The task is to find which of 11 crystals that contain zinc reaches a mean nearest-neighbour distance of 2.136 Å ±0.020 Å. Candidates are run one by one with PET-OMAD-S in UPET. Known mean atomic mass of each candidate:

```
candidate      structure  mean atomic mass (u)
K3ZnH5            I4/mcm                 20.86
ZnCuS2             P-4m2                 48.26
MgZn5As4           P-42m                 65.09
Zn5CdO6               Cm                 44.61
Zn4Cd6Te3SeS6         P1                 79.51
Zn2SeS            P6_3mc                 60.45
ZnHgTeSe             R3m                118.14
Hf4ZnGa6Ag          C2/m                108.80
ZnSiAsP             P3m1                 49.84
ZnPd              P4/mmm                 85.90
ZnAg2SnS4          I-42m                 66.01
```

Earlier results for crystals that contain zinc show that a higher mean atomic mass mostly goes with a larger mean nearest-neighbour distance, which guides the choice here.

Zn4Cd6Te3SeS6 goes first and gives a mean nearest-neighbour distance of 2.455 Å. Since the value is too high, the next candidate is ZnCuS2, whose mean atomic mass is lower (48.26 u). Result: 2.254 Å. Joining the last two results by a straight line, the target falls at a mean atomic mass of about 29.91 u. Next is K3ZnH5, at 20.86 u: 2.123 Å. This crystal fits, so the search stops.